The question is which of 10 crystals with the rock-salt structure has a lattice parameter a of 6.3606 Å, within 0.0400 Å. The lattice parameter a is calculated with PBE+D3 in VASP 6.6.1, one candidate at a time.

Each candidate's mean atomic mass is already available and listed here.

```
candidate  mean atomic mass (u)
MgTe                         76
LiF                          13
BaS                          85
InTe                        121
InAu                        156
NaCl                         29
SrS                          60
LaSb                        130
LaS                          85
GaAs                         72
```

Earlier results for crystals with the rock-salt structure show that those with a higher mean atomic mass mostly have a larger lattice parameter a, which helps guide the choice.

Starting with SrS, the result is 6.0175 Å. Too low. Moving to a higher mean atomic mass, the next candidate is BaS at 85 u, giving 6.3772 Å. So BaS does it, giving 6.3772 Å, after two runs.